### Tuning the biaxial strain in the (110) plane to reach a chosen volume per atom for MgZnGa4O8 (F-43m)

We wanted to find the biaxial strain in the (110) plane at which the volume per atom of MgZnGa4O8 (F-43m) came to 11.51 Å³, within 0.03 Å³, and answered this with GFN1-xTB calculations in tblite 0.8.0. Only -2.4, -1.2, 0, +1.2 and +2.4 % were open to calculation, so the answer had to be chosen from among these values.

At 0 %, the first calculation gave 11.32 Å³.

At this stage the value was too low. It is known that stretching a crystal usually gives it more volume. The search therefore continued with +1.2 %, and the result was 11.49 Å³. The value was within the tolerance of the target, which ended the search.